The search covers 9 crystals that contain titanium. Target: an effective hole mass of 0.387 mₑ, tolerance 0.070 mₑ. Each candidate is calculated separately with GLLB-SC in GPAW 26.7.0. Structures: relaxed in advance with PBE, not with the method used for these values. For each candidate, minimum direct gap is already available from earlier calculations:

```
candidate    structure  minimum direct gap (eV)
TiO2              C2/m                     5.08
Ti3Pt3SiGe2      I-4m2                     1.62
TiSn3O8           Immm                     3.92
BaTiTe2H2         Pmm2                     0.56
BaTiH2S2          Pmm2                     1.27
TiSi3O8           Immm                     3.97
TiPb3F10          Pmmm                     3.33
HfTi3O8             Cm                     4.55
BaTiO3             R3m                     4.97
```

Within crystals that contain titanium, earlier results link a larger minimum direct gap to a larger effective hole mass in most cases. The selection relies on this.

Starting with Ti3Pt3SiGe2, the calculated effective hole mass is 0.647 mₑ. The result is above the target, so the next candidate has a smaller minimum direct gap: BaTiH2S2, at 1.27 eV. It gives 0.376 mₑ. This crystal satisfies the requirement, so no further candidates are checked. Total: two runs.